This section searches 14 crystals that contain silicon for a crystal with an elastic constant C44 of 23.55 GPa, allowing a deviation of 4.00 GPa. Calculations with LDA in SIESTA are carried out for one candidate after another. Values of the volume per atom for the candidates are known from earlier calculations and are collected below.

| candidate | structure | volume per atom (Å³) |
|---|---|---|
| SiGe | P-3m1 | 21.240 |
| SiSn | P-3m1 | 26.349 |
| SiSeS | P3m1 | 19.012 |
| RuSi | P2_13 | 12.767 |
| Si7Sn | I-42m | 21.433 |
| CdSiN2 | R3m | 11.877 |
| TaNbSi2 | P4/mmm | 16.273 |
| SiGe | zinc blende | 21.080 |
| NbNiSi | half-Heusler | 14.497 |
| SiC | R-3m | 10.822 |
| MoSiC2 | P-4m2 | 11.550 |
| ScNbSiGeO8 | I-4m2 | 10.577 |
| MgSiAs2 | I-42d | 23.009 |
| SiGe4Sn3 | P-43m | 26.270 |

The choice is guided by earlier results for crystals that contain silicon, in which a larger volume per atom was mostly accompanied by a lower elastic constant C44.

1. The first calculation is made for NbNiSi and yields 85.68 GPa.
2. This is too high, so the next candidate should have a larger volume per atom: MgSiAs2, with 23.009 Å³. It gives 42.94 GPa.
3. Because the last result is too high, the search moves to a crystal with a larger volume per atom, namely SiGe4Sn3 (26.270 Å³). The result is 46.71 GPa.
4. The result for SiGe4Sn3 moved away from the target, against the rule of thumb, so the volume per atom is not the only factor that matters. The search continues. Because the last result is too high, the search moves to a crystal with a larger volume per atom, namely SiSn (26.349 Å³). The result is 23.67 GPa.

That result is within the tolerance, so this is the crystal that was sought.